The goal is a minimum direct gap of 1.227 eV, with a tolerance of 0.100 eV, among 10 crystals that contain lead. We work through them one by one with r2SCAN calculations in the unnamed plane-wave code.

So before starting, here is the volume per atom of each candidate, as found in earlier calculations.

| candidate | volume per atom (Å³) |
|---|---|
| TiZn2PbO6 (R3) | 11.2 |
| Pb7SeS6 (C2/m) | 27.0 |
| SnPb3Se4 (C2/m) | 28.9 |
| Pb2SO5 (C2/m) | 15.7 |
| TaPb2BiO6 (Pmm2) | 16.9 |
| HgPbSe2 (P-4m2) | 34.5 |
| Zr3PbO4F6 (Fm-3m) | 11.7 |
| Ba3ZrPb2O9 (P-3m1) | 15.4 |
| SrPbO2 (P-3m1) | 17.2 |
| Li2PbO2 (P2_12_12_1) | 13.4 |

Earlier results for crystals that contain lead show that those with a larger volume per atom mostly have a smaller minimum direct gap. That gives us a way to choose the next candidate.

First we calculate Li2PbO2. The result is 2.472 eV.

Too high. We go to a larger volume per atom and take SrPbO2, whose volume per atom is 17.2 Å³. That gives 1.226 eV.

This result falls within the tolerance, which makes this crystal the one being looked for.